## Mean nearest-neighbour distance of Pt4Si3Ge (Pm) as a function of strain along [100] under uniaxial stress

Calculations in CP2K 2026.2 with PBE are used here. They should find the strain along [100] under uniaxial stress at which Pt4Si3Ge (Pm) reaches a mean nearest-neighbour distance of 2.4552 Å, within 0.0008 Å. Each run must use one of the listed settings. These are -2.4, -1.2, 0, +1.2 and +2.4 %.

At 0 %, the first run gives 2.4511 Å. We know that stretching a crystal usually moves its atoms apart. The current value is too low. This points to +1.2 % as the next setting. The result is 2.4550 Å. Close enough. The target of 2.4552 Å is reached, and the search ends after two runs.